Goal: a minimum direct gap of 4.088 eV for NaMgHBr2 (Pmmm), within 0.008 eV, set by pressure. All runs are PBE calculations in Elk. All structures had been relaxed with PBEsol before these calculations. Runs are possible only at 0, 0.5, 1, 1.5 and 2 GPa.

The first run, at 0 GPa, gives 3.998 eV.

The opening run at the end of the available range fell short of the target. With one side excluded, 0.5 GPa is tried next. It gives 4.048 eV.

The last two runs, joined by a straight line, meet the target at roughly 0.90 GPa. The next run is at 1 GPa: 4.089 eV.

The result lies within the tolerance, and no further runs are needed.